**Finding the strain along [11-20] under uniaxial stress that sets the mean nearest-neighbour distance of Ga2In2Se3S (P3m1)**

We look for the strain along [11-20] under uniaxial stress at which Ga2In2Se3S (P3m1) has a mean nearest-neighbour distance of 2.5317 Å, within 0.0007 Å. The runs use PBEsol+D3 in SIESTA. Calculations exist for -3, -2, -1 and 0 % and for no other settings.

Starting at 0 % yields 2.5359 Å. The value so far is too high. Since stretching a crystal usually moves its atoms apart, the next setting is -1 %. It gives 2.5312 Å. This is within the tolerance, so the search ends.